Screening crystals that contain arsenic for a specified estimated Vickers hardness

Task: search 13 crystals that contain arsenic for an estimated Vickers hardness of 5.1 GPa within 0.1 GPa, running MACE-MPA-0 in MACE for one candidate at a time.

Start from volume per atom, known for each candidate from earlier calculations.

```
candidate	structure	volume per atom (Å³)
Al4AsP3	P-43m	21.3
InBSbAs	R3m	23.9
B6Sb5As	Cm	17.8
In3As2P	Imm2	28.5
Al4SbAsP2	R3m	23.2
AlIn5SbAs5	Pm	29.6
Ga2In4AsP5	Cm	25.2
AlGa2As3	I-4m2	23.6
AlGa3InAs5	C2	24.8
In3AsP2	Imm2	27.6
GaIn5Sb3As3	Cm	31.9
Al2GaSb2As	Cm	27.5
Al4AsP3	I-42m	21.3
```

Earlier results for crystals that contain arsenic show that a larger volume per atom mostly goes with a lower estimated Vickers hardness. This guides the choice.

The first candidate is AlGa3InAs5, with an estimated Vickers hardness of 4.2 GPa.

The result is below the target, so we move to a smaller volume per atom and take Al4SbAsP2, at 23.2 Å³. Result: 5.2 GPa.

This crystal meets the tolerance and ends the search.